Goal of this workflow: an ionisation energy of 5.084 eV (within 0.010 eV) for Sb2Te2Se (single layer), reached by adjusting the biaxial strain in its plane. Each run is a PBEsol calculation in VASP 6.6.1. The set of settings that can be run is fixed to 0, +1, +2 and +4 %.

To begin, we calculate at 0 %. The result is 4.996 eV. With the first run at the end of the range already too low, every remaining candidate lies on one side. The workflow picks +1 % and obtains 5.027 eV. Going by a straight line through the two latest results, the target should be at roughly +2.8 %. So we take +2 %, the nearest available, and obtain 5.059 eV. We keep going the same way, now to +4 %, since the last step did not reach the target. The result is 5.107 eV. The closest result is 5.107 eV, from +4 %, but it is still outside the tolerance. The target 5.084 eV lies between the results for the neighbouring settings +2 % and +4 %, and a linear estimate places it at about +3.0 %.